Picking a crystal by its density of states near the Fermi level from crystals that contain lead

Here we have 9 crystals that contain lead, and we look for one with a density of states near the Fermi level of 0.305 states/eV per atom, within 0.010 states/eV per atom. The density of states near the Fermi level is calculated for one candidate at a time with LDA in Quantum ESPRESSO 7.5. Before these calculations, the crystal structures had been relaxed with a different method, rev-vdW-DF2.

We already have the mean atomic mass for all candidates, as listed here:

| candidate | mean atomic mass (u) |
|---|---|
| PbSnS3 (R3m) | 84.42 |
| Si3Ge2PbC2 (P3m1) | 57.59 |
| Ge2PbC3 (P3m1) | 64.75 |
| GePb4C5 (R3m) | 96.15 |
| SiPbSe3 (R3m) | 94.44 |
| GePb2C2 (R3m) | 102.21 |
| GePbSe3 (R3m) | 103.35 |
| SiPbSb2 (R3m) | 119.70 |
| SnPbSe3 (R3m) | 112.56 |

For crystals that contain lead, a higher mean atomic mass mostly goes with a higher density of states near the Fermi level, as earlier results show. That helps us decide which candidate to try. For SnPbSe3, the first one we try, the density of states near the Fermi level is 0.289 states/eV per atom. To bring the value up, we go to a crystal with a higher mean atomic mass: SiPbSb2, at 119.70 u. This gives 0.306 states/eV per atom. This is the one we were after, with the target of 0.305 states/eV per atom met, and the search ends after two runs.